The mean nearest-neighbour distance of V2MoO8 (Cmm2) is to be brought to 1.7278 Å, within 0.0006 Å, by choosing the strain along [100] under uniaxial stress. Each run is an r2SCAN calculation in VASP 6.6.1. The available settings are -1.5, -0.75, 0, +0.75 and +1.5 %. Runs cannot be performed anywhere else.

Run 1 at 0 %: 1.7289 Å. So far the result is too high, and stretching a crystal usually moves its atoms apart. This points to -1.5 %, where we obtain 1.7234 Å. With the target between the values at -1.5 % and 0 %, we take -0.75 % and find 1.7261 Å. The search ends without a match. Settings -0.75 % and 0 % sit next to each other and bracket 1.7278 Å, but both miss the tolerance. Of the two, 0 % comes closest with 1.7289 Å. Interpolating linearly gives an estimate of about -0.29 % for the target.

The table below lists every run described above, in the order in which it was carried out.

| strain (%) | mean nearest-neighbour distance (Å) |
|---|---|
| 0 | 1.7289 |
| -1.5 | 1.7234 |
| -0.75 | 1.7261 |